The question is which of 15 crystals of space group R3m has a longitudinal speed of sound of 5.497 km/s, to within 0.100 km/s. We answer it with MACE-MPA-0 calculations in MACE 0.3.16, one candidate at a time.

Earlier calculations provide the mean nearest-neighbour distance for every candidate, as the following table shows.

| candidate | mean nearest-neighbour distance (Å) |
|---|---|
| ZrHfNO | 2.233 |
| In5As2P2N | 2.479 |
| Li4ZnGaAg2 | 2.705 |
| Al4Bi3AsO12 | 1.922 |
| ScTaPd2Sn2 | 2.696 |
| Ti2TaNbCo8 | 2.492 |
| SrZrO2 | 2.164 |
| Ga4SbAsP2 | 2.435 |
| Mg2Zn2Te3Se | 2.673 |
| ZrHf4C4O | 2.272 |
| NbSi6C7 | 1.916 |
| YSc2Al2Sb5 | 2.905 |
| ScZnInO4 | 2.057 |
| TaSiC2 | 1.958 |
| HfWMoC2 | 2.151 |

In earlier results for crystals of space group R3m, the longitudinal speed of sound is mostly lower where the mean nearest-neighbour distance is larger. This guides which candidate we examine next.

For ScZnInO4, the first candidate, we obtain a longitudinal speed of sound of 6.202 km/s.

Since the result is too high, the next candidate has a larger mean nearest-neighbour distance. For ZrHfNO (2.233 Å), we obtain 5.566 km/s.

With this result, the search finds the crystal that matches the target of 5.497 km/s.